Which of 14 films that contain zinc has an ionisation energy of 3.5 eV, within 0.2 eV? The ionisation energy is calculated for one candidate at a time with HISS in the unnamed code. Before these calculations, the structures were relaxed with HSE06. Earlier calculations provide the band gap for every candidate, as shown below.

| candidate | crystal structure | film | band gap (eV) |
|---|---|---|---|
| Ba3ZnN2O(110) | P4/mmm | 11.5 Å | 1.65 |
| ZnSiO3(11-20) | R-3 | 4.8 Å | 5.57 |
| ZnTe(11-20) | P6_422 | 7.1 Å | 1.55 |
| TaZn2N3(100) | Cmc2_1 | 9.7 Å | 4.00 |
| Y2ZnNiO6(11-20) | R-3 | 10.9 Å | 2.63 |
| ZnMoO4(110) | P2/c | 3.6 Å | 5.70 |
| ZnInAsSe(11-20) | R3m | 16.7 Å | 1.85 |
| Sr2ZnAsP(110) | Cmc2_1 | 8.2 Å | 1.80 |
| Zn2Cd2SeS3(11-20) | R3m | 4.0 Å | 3.68 |
| Zn2GaNO2(100) | Cmc2_1 | 4.8 Å | 3.75 |
| Mg2ZnCdSe4(100) | I-42m | 14.8 Å | 1.82 |
| TiZnO3(10-11) | R-3 | 4.2 Å | 5.51 |
| Ba2ZnAsN(010) | P2_1/m | 6.2 Å | 0.87 |
| ZrZnN2(11-20) | P3m1 | 4.9 Å | 3.20 |

For films that contain zinc, earlier results indicate that the ionisation energy mostly rises with the band gap: a larger band gap usually means a higher ionisation energy. This informs the selection.

TaZn2N3(100) is taken first and gives 6.7 eV. The value is too high. ZnTe(11-20) is calculated next, because its band gap of 1.55 eV is smaller. The result is 5.4 eV. To lower the result, Ba2ZnAsN(010), with a smaller band gap of 0.87 eV, is calculated next: 3.4 eV. This crystal is therefore the one sought, and the search ends.